At which biaxial strain in the (0001) plane does the volume per atom of WSe2 (P6_3/mmc) reach 20.282 Å³, within 0.080 Å³? Calculations with PBE+D3(BJ) in VASP 6.6.1 are used to find out. The accessible settings are limited to -2.4, -1.2, 0, +1.2 and +2.4 %.

A first calculation at 0 % yields 19.868 Å³. So far the result is too low. It is known that stretching a crystal usually gives it more volume. The search therefore moves to +2.4 %, which gives 20.647 Å³. A linear estimate from the last two results puts the target near +1.3 %. The closest setting available, +1.2 %, gives 20.256 Å³. With the target at 20.282 Å³, the result falls within the tolerance. The search therefore stops.